Search over biaxial strain in the (001) plane for SiO2 (I-42d), target minimum direct gap 6.606 eV within 0.009 eV, using rSCAN in VASP. The settings are limited to -1, 0, +1 and +2 %.

Beginning at 0 %: 6.549 eV. Too low. A second run at +1 % shows which way to go. It gives 6.489 eV. A straight line through the last two runs reaches the target near -0.9 %. The nearest available setting is -1 %, which gives 6.604 eV. This lies within tolerance. No further runs are needed.